Which of 11 crystals of 5 elements has a band gap of 2.295 eV, within 0.100 eV? We answer this by calculating the band gap with r2SCAN in the unnamed plane-wave code, one candidate after the other.

The following table gives the known mean atomic mass of each candidate.

| candidate | mean atomic mass (u) |
|---|---|
| CoNiPdRuSi8 (R3m) | 45.8 |
| Na2LiLu3Rh3Sb3 (Imm2) | 104.3 |
| Al2Ga6In4Sb9As3 (Cm) | 93.8 |
| Ga2CuAgTe2S2 (C2) | 78.8 |
| MgZnGeSnO6 (R3) | 37.7 |
| Al2GaBSb2As2 (Cm) | 66.0 |
| AlGa2InAsN3 (Cm) | 49.8 |
| Zn2AlAgS3O (Cm) | 47.2 |
| PbP2H5CI3 (Amm2) | 55.6 |
| CaMgAlAgS4 (I-4) | 40.9 |
| YScAlGaN4 (Pm) | 35.8 |

For crystals of 5 elements, earlier results suggest that the band gap is mostly smaller when the mean atomic mass is higher. The choice of candidates follows this trend.

The first candidate is Zn2AlAgS3O, and its band gap comes out as 1.589 eV. The result is below the target. We move to a crystal with a lower mean atomic mass, YScAlGaN4 at 35.8 u, and obtain 2.234 eV. That settles it after two runs: this crystal is the one we were looking for.